Target: volume per atom of V (bcc) equal to 12.54 Å³ (tolerance 0.05 Å³). Varied: pressure. Method: r2SCAN, the unnamed code. Calculations are available only at 0, 4, 8, 12 and 16 GPa.

Starting value: 13.28 Å³ at 0 GPa. Value so far: too high. Physically, pressure lowers the volume per atom. The search therefore moves to 8 GPa, with the result 12.78 Å³. A linear estimate based on the last two runs gives 11.8 GPa. The closest available setting is 12 GPa. It yields 12.55 Å³. This value meets the target within the tolerance, and the search is finished after three runs.

Each run is given below, in the sequence in which it was carried out.

```
pressure (GPa)  volume per atom (Å³)
0                              13.28
8                              12.78
12                             12.55
```